The search varies the biaxial strain in the (010) plane until the mean nearest-neighbour distance of Sr3ZrSn2O9 (Cmmm) matches 2.1820 Å within 0.0010 Å, using rigid-ion Morse in LAMMPS. Only the settings -2, -1, 0, +1 and +2 % are available for this search.

The initial setting is 0 %, and the result is 2.2026 Å. The current value is too high. It is known that stretching a crystal usually moves its atoms apart. This points the search to −2 %, and the run there gives 2.1825 Å. This result is close enough to 2.1820 Å, and the search ends after two runs.